Which of these 11 crystals of space group P3m1 that contain tin has a Debye temperature of 216 K, give or take 8 K? One candidate at a time, MACE-MPA-0 calculations in MACE 0.3.16 answer that. For all candidates, the mean atomic mass is known beforehand:

| candidate | mean atomic mass (u) |
|---|---|
| Mg4SiSnO8 | 26.6 |
| AuPdSnBi | 157.8 |
| MgSnPbS3 | 74.4 |
| InNiAuSn | 122.3 |
| BaSr2Ti2SnO9 | 44.7 |
| MgSnPbSe3 | 97.9 |
| Si7Sn5 | 65.8 |
| Ge7Sn2Pb3 | 114.0 |
| InAuPd2Sn | 128.7 |
| GeSn3C2 | 75.5 |
| MgSnPbTe3 | 122.2 |

Earlier results for crystals of space group P3m1 that contain tin show that those with a higher mean atomic mass mostly have a lower Debye temperature, which helps guide the choice. First up is InAuPd2Sn, which gives 183 K. That is too low, so a crystal with a lower mean atomic mass comes next: Ge7Sn2Pb3, whose mean atomic mass is 114.0 u. It gives 157 K. That moved away from the target for Ge7Sn2Pb3, so the rule based on mean atomic mass clearly has limits. With the last result too low, MgSnPbSe3 follows (mean atomic mass 97.9 u, which is lower), and it gives 212 K. Done: MgSnPbSe3 gives 212 K, close enough to 216 K, after three runs.